For HgRu3C (Pm-3m), we look for the share of C replaced by B at which the maximum atomic spin moment equals 0.090 μB within 0.009 μB. Each run uses AM05 in SIESTA 5.4.2. A relaxation with PBE precedes these calculations and fixes the crystal structures. Our calculations admit no settings other than 0, 33.3, 66.7 and 100 %.

The first run, at 0 %, gives 0.000 μB. With the first run at the outermost setting and its value too low, all remaining settings lie on a single side. The calculation therefore continues with 66.7 %, which yields 0.095 μB. That meets the target: at 66.7 % the value is 0.095 μB, after two runs.